## Screening crystals that contain silicon for a given band gap

The aim is to find which of 9 crystals that contain silicon has a band gap of 3.32 eV, within 0.10 eV. The band gap is calculated for one candidate at a time with r2SCAN in VASP 6.6.1. The geometries were taken from earlier relaxations with PBE. Known values of mean atomic mass for each candidate are given in the table.

```
candidate      structure  mean atomic mass (u)
ZrHfSi4Sn2O16      P-4m2                  36.5
Pt3IrSi4              Pm                 111.2
NaSiGeN3              Cm                  27.6
Si5Ge               P3m1                  35.5
Si4Ge3Sn              Cm                  56.1
YTaSi2O8           I-4m2                  37.8
ZrSi                Pnma                  59.7
SiSn           CsCl type                  73.4
Hf3Ti4NbSi8         Pmm2                  65.3
```

Among crystals that contain silicon, a higher mean atomic mass has mostly gone together with a smaller band gap in earlier results, and the choice was made accordingly.

Starting with ZrSi, the calculated band gap is 0.00 eV.

Since the value is too low, the next candidate should have a lower mean atomic mass. NaSiGeN3 (27.6 u) is chosen and gives 3.37 eV.

With this result the search is complete: this crystal is the one required.